For AlN (wurtzite), we search for the biaxial strain in the (0001) plane that gives an elastic constant C11 of 420 GPa, within 4 GPa, using PBEsol as implemented in Quantum ESPRESSO 7.5. We compute this quantity only at -2, -1, 0, +1 and +2 %.

Starting at 0 %, we obtain a value of 381 GPa. Being too low, this result needs a second run to indicate the direction. At −2 %, we obtain 418 GPa. This result lies within the tolerance, and the search ends.